Screening crystals that contain scandium by volume per atom

I searched 13 crystals that contain scandium for a volume per atom of 49.9 Å³, allowing 0.3 Å³ either way, calculating one candidate at a time with PBE in VASP.

Here are the candidates with their mean atomic mass, which I had before the search.

```
candidate    structure  mean atomic mass (u)
YSc4Al2InN8         Cm                    34
Ba6MgSc          P-6m2                   112
Sc2BC2          I4/mmm                    25
La2ScAlO6        P-6m2                    45
Sc2Co2Ni          Cmce                    53
ScAlAg2        Heusler                    72
ScFe2CuS4       P4/mmm                    44
Sc4Mn3Ga16      P4/mmm                    63
ScTaO4          Cmc2_1                    48
Rb2KScH6         Fm-3m                    26
Sc3InN4         I4/mmm                    38
Sc8AlGaN10        R-3m                    30
Sc2Ga2PN3       I4/mmm                    38
```

The choice of candidates follows earlier results for crystals that contain scandium: there, those whose mean atomic mass is higher mostly have a volume per atom that is larger as well.

The search began with Sc2Co2Ni, which gave a volume per atom of 15.1 Å³. The result was below the target, so the next run was Ba6MgSc, with its higher mean atomic mass of 112 u. It gave 49.7 Å³. With this result within the tolerance, the search is over after two runs, and this is the crystal I was after.